### Crystals that contain gallium with a specified minimum direct gap

Which of the 10 crystals that contain gallium has a minimum direct gap of 0.4 eV, to within 0.1 eV? Calculations with PBEsol in ABINIT 10.8.3 answer this, taking one candidate at a time.

For each candidate, the volume per atom is available from earlier calculations. The values are these:

| candidate | structure | volume per atom (Å³) |
|---|---|---|
| LiGaO2 | Pna2_1 | 10.75 |
| GaAlN2 | Pmn2_1 | 10.92 |
| CsGaO2 | Fd-3m | 18.50 |
| Ga3AsP2 | P3m1 | 20.95 |
| Ga3InO6 | R3 | 10.40 |
| ScGaN2 | R-3m | 10.30 |
| GaAl3As4 | P3m1 | 22.84 |
| Sc3GaN4 | R-3m | 10.70 |
| ScGaO3 | R3c | 10.56 |
| Al3GaSb4 | P3m1 | 29.03 |

The choice is guided by earlier results for crystals that contain gallium, in which a larger volume per atom was mostly accompanied by a smaller minimum direct gap.

The first candidate is ScGaO3, with a minimum direct gap of 4.0 eV. Too high. Next: Al3GaSb4, with a larger volume per atom (29.03 Å³). Result: 0.4 eV. This crystal is the one sought, and the search ends after two runs.